## Screening tellurium vacancies in crystals that contain sulfur for a specified defect formation energy

Out of 10 tellurium vacancies in crystals that contain sulfur, I looked for one with a defect formation energy of 1.8 eV, within 0.1 eV. Each candidate was calculated in turn using r2SCAN+rVV10 in the unnamed plane-wave code. The table below lists the outward shift of the neighbours of each candidate, taken from earlier calculations.

| candidate | crystal structure | defect | mean outward shift of neighbours (Å) |
|---|---|---|---|
| Ge4TeSe2S | Pm | Te vacancy, cell of 31 atoms | −0.5 |
| WMo3Te7S | Cm | Te vacancy (site 3 of 7), cell of 23 atoms | −0.1 |
| W2Mo2Te5Se2S | Cm | Te vacancy (site 5 of 5), cell of 23 atoms | −0.1 |
| Ge2SnSb6Te9S3 | Cm | Te vacancy (site 6 of 6), cell of 41 atoms | −0.3 |
| SnPbTeS | R3m | Te vacancy, cell of 27 atoms | −0.2 |
| Mo4Te5S3 | Cm | Te vacancy (site 3 of 5), cell of 23 atoms | −0.1 |
| In4TeSeS2 | P3m1 | Te vacancy, cell of 31 atoms | −0.3 |
| ZrPtTeS3 | P3m1 | Te vacancy, cell of 23 atoms | 0.0 |
| Mo4Te3Se3S2 | P3m1 | Te vacancy (site 1 of 3), cell of 35 atoms | −0.1 |
| WMoTe3S | P3m1 | Te vacancy (site 3 of 3), cell of 23 atoms | −0.1 |

In earlier results for tellurium vacancies in crystals that contain sulfur, the outward shift of the neighbours and the defect formation energy mostly rise together, with a larger outward shift of the neighbours going with a higher defect formation energy, and this guided the choice.

1. The calculation for the Te vacancy in Mo4Te3Se3S2, the first candidate, gives 2.0 eV.
2. As this is too high, a crystal with a smaller outward shift of the neighbours was needed, and the Te vacancy in SnPbTeS, at −0.2 Å, gives 2.1 eV.
3. Contrary to the rule of thumb, the Te vacancy in SnPbTeS is further from the target, so other factors besides the outward shift of the neighbours must play a part. The search continues. Since the result is too high, I moved to the Te vacancy in Ge2SnSb6Te9S3, whose outward shift of the neighbours is smaller at −0.3 Å, and this gives 1.8 eV.

As this falls within the tolerance, this crystal is the one sought, and no further crystals were examined.